# Finding the pressure that gives Si2GeSnO8 (Pm) a chosen mean nearest-neighbour distance

This example asks at which pressure the mean nearest-neighbour distance of Si2GeSnO8 (Pm) equals 1.830 Å, to within 0.001 Å. We answer it by calculations in Quantum ESPRESSO 7.5 with PBE. Calculations are available only at the following settings: 0, 2.5, 5 and 7.5 GPa.

We start at 0 GPa and obtain 1.851 Å. The value so far is too high. Since pressure usually brings the atoms closer together, the next setting should lie on the side this indicates, so we try 5 GPa. It gives 1.837 Å. From a straight line through the two most recent results, the target lies at about 7.5 GPa. So the next run is at 7.5 GPa, the nearest available setting. It gives 1.831 Å. The search therefore ends after three runs, since the result is within the tolerance.

To summarize, the table that follows gives each run in turn, in the order in which they were made.

```
pressure (GPa),mean nearest-neighbour distance (Å)
0,1.851
5,1.837
7.5,1.831
```